# Determination of the share of S replaced by Se that gives W3MoTe2S6 (Pm) a prescribed volume per atom

Calculations with PBE+D3(BJ) in VASP 6.6.1 are used to find the share of S replaced by Se at which the volume per atom of W3MoTe2S6 (Pm) comes to 19.58 Å³, allowing a deviation of 0.09 Å³. Only the settings 0, 16.7, 50, 83.3 and 100 % are accessible to calculation.

At 100 %, the starting point, the result is 21.04 Å³. The first run used a setting at one end of the available range, and its result was too high. Only settings on one side therefore remain, and the next run uses 50 %, which gives 20.07 Å³. On a linear estimate from the preceding two runs, the target should be met near 25 %. The next run is at 16.7 %, the nearest setting available, and gives 19.58 Å³. The deviation from the target is within the tolerance, and the search ends here.